The aim of this search is to find the uniaxial strain along z at which the shortest interatomic distance of KTaO3 (cubic perovskite) reaches 1.968 Å, within 0.003 Å. Each setting is checked by a calculation with PBEsol in the unnamed plane-wave code. No runs can be made between the listed settings, which are -3, -2.4, -1.8, -1.2, -0.6 and 0 %.

At 0 %, the starting point, the result is 1.993 Å. The value obtained so far is too high. Because stretching a crystal usually moves its atoms apart, the search moves to -1.2 %, which gives 1.969 Å. This result lies within the tolerance around the target of 1.968 Å, so the search stops here after two runs.